## Worked example: the biaxial strain in the (100) plane at which Pb2SeS (P4/mmm) reaches a given density

At what biaxial strain in the (100) plane does the density of Pb2SeS (P4/mmm) reach 7.70 g/cm³, to within 0.01 g/cm³? We answer this with calculations using SevenNet-0 in SevenNet. Only the settings -0.75, 0, +0.75 and +1.5 % can be computed. Intermediate values are not available.

We begin at +1.5 % and obtain 7.51 g/cm³. Our value is too low at this stage. Since stretching a crystal usually lowers its density, the next setting to try is 0 %, and it gives 7.63 g/cm³.

A straight line through the last two runs reaches the target at about -0.88 %. The nearest available setting is -0.75 %, which gives 7.70 g/cm³. The value is now close enough to 7.70 g/cm³, and no further runs are needed.